**In-plane stress of TaSiC2 (P3m1) as a function of biaxial strain in the (10-10) plane**

We want to know the biaxial strain in the (10-10) plane at which TaSiC2 (P3m1) has an in-plane stress of 4.3 GPa, to within 0.4 GPa. The runs below were done with PBE in GPAW. Keep in mind that runs exist for -1, -0.5, +0.5 and +1 % only.

The search begins with a run at −0.5 %. The result is −2.2 GPa.
At this point the result is too low. It is known that more stretching needs more tensile stress. The search therefore continues with +0.5 %, and the value becomes 2.1 GPa.
A straight line through the last two runs reaches the target at about +1.01 %. The nearest setting available is +1 %, which gives 4.1 GPa.
With this result the target of 4.3 GPa is met, and the search ends.